At which biaxial strain in the (001) plane does the band gap of ZnSe (zinc blende) come to 1.139 eV, within 0.004 eV? This was determined from PBE calculations performed in SIESTA 5.4.2. Runs are available at -1, -0.5, 0, +0.5 and +1 % and at no other settings.

The first calculation, at 0 %, gave 1.223 eV.

The value is too high, and one point alone does not indicate the direction of the trend. A second run at +1 % gave 1.137 eV. With this value inside the tolerance, the search was concluded.